Runs with GFN1-xTB in tblite 0.8.0 determine at which biaxial strain in the (100) plane the density of Al3InP4 (Amm2) comes to 2.848 g/cm³, within 0.007 g/cm³. Runs are possible only at the following settings: -2, -1, 0, +1 and +2 %.

The search starts at 0 %, with a result of 2.921 g/cm³.

The value so far is too high. Since stretching a crystal usually lowers its density, the next run uses +2 %, which gives 2.846 g/cm³.

The target is met at +2 % with 2.846 g/cm³, after two runs.

Exactly 2.848 g/cm³ lies at about +1.95 %, by interpolation between runs.